We seek the biaxial strain in the (0001) plane at which ZrHf2Cr2N5 (R3m) attains a density of 9.725 g/cm³ to within 0.010 g/cm³, determining it through MACE-MPA-0 calculations in MACE. Calculations are available only at 0, +0.5, +1 and +1.5 %, so the answer has to be drawn from these settings.

The opening run is made at +0.5 % and returns 9.697 g/cm³. The result so far was too low, and since stretching a crystal usually lowers its density, the next run used 0 %, which gave 9.751 g/cm³. The target of 9.725 g/cm³ falls between the results for 0 % and +0.5 %, two neighbouring settings, and since neither is within the tolerance, the search concluded without a match. The closest result is that of 0 %, at 9.751 g/cm³, while a straight line between the two points meets the target at about +0.24 %.